## Finding the share of Se replaced by S that gives ZnSe (zinc blende) a target lattice parameter a

This workflow searches for the share of Se replaced by S that brings the lattice parameter a of ZnSe (zinc blende) to 5.4022 Å (tolerance 0.0100 Å). Each run is an AM05 calculation in SIESTA. Runs are possible at 0, 25, 50, 75 and 100 % and at no other setting.

Starting at 50 % gives a value of 5.5515 Å.

This is too high, and one run does not show which way to go, so a second run is made at 75 %. It gives 5.4779 Å.

This moves towards the target without reaching it. Continuing in the same direction, 100 % gives 5.4029 Å.

With 5.4029 Å at 100 %, the target of 5.4022 Å is met and the search stops after three runs.

The table below lists every run described above, in the order in which it was carried out.

```
share replaced (%)   a (Å)
50                  5.5515
75                  5.4779
100                 5.4029
```